### Identification of a crystal with a specified band gap among crystals that contain oxygen

Among 16 crystals that contain oxygen, a crystal with a band gap of 2.83 eV ± 0.20 eV is sought. Candidates are calculated one after another using CP2K 2026.2 at the PBE+D3(BJ) level. The crystal structures used here had previously been relaxed with PBE. The table below lists the candidates together with their mean atomic mass, which is available beforehand.

| candidate | mean atomic mass (u) |
|---|---|
| GeO2 (P6_222) | 35 |
| Al3InO6 (R3) | 29 |
| AlIn3O6 (R3) | 47 |
| TeSe3O12 (P-1) | 35 |
| Li2AlGaO4 (C222_1) | 22 |
| AlInO3 (R3c) | 38 |
| K2O (P-3) | 31 |
| LuGa3O6 (Cm) | 48 |
| Cs2O (R-3m) | 94 |
| InGaZnO4 (R3m) | 45 |
| Na2La2Sb2O (Imm2) | 83 |
| Li4AlGa2InO8 (C2) | 27 |
| LaLuAl2O6 (Pmma) | 46 |
| CdCuSn2O4 (Amm2) | 60 |
| MgCu6O4 (P6_3mc) | 43 |
| LiAlSiGeO6 (C2) | 23 |

Among crystals that contain oxygen, a higher mean atomic mass has mostly been found together with a smaller band gap in earlier results, and the search is guided accordingly. LuGa3O6 was calculated first and yielded 2.07 eV. Being below the target, the result points to a lower mean atomic mass. For AlInO3 (mean atomic mass 38 u), the calculation gave 2.25 eV. As the last result is too low, K2O, with a lower mean atomic mass (31 u), was calculated next and gave 1.74 eV. The value obtained for K2O runs counter to the rule of thumb, indicating that the mean atomic mass is not all that matters. The search is therefore continued. To bring the value up, the next pick had a lower mean atomic mass. It was Li2AlGaO4, whose mean atomic mass was 22 u, and the result was 3.82 eV. Joining the last two results by a straight line, the target corresponds to a mean atomic mass of approximately 26 u. The calculation for Li4AlGa2InO8, the nearest remaining candidate at 27 u, gave 2.81 eV. This crystal reproduces 2.83 eV within the tolerance and is therefore the one that was looked for.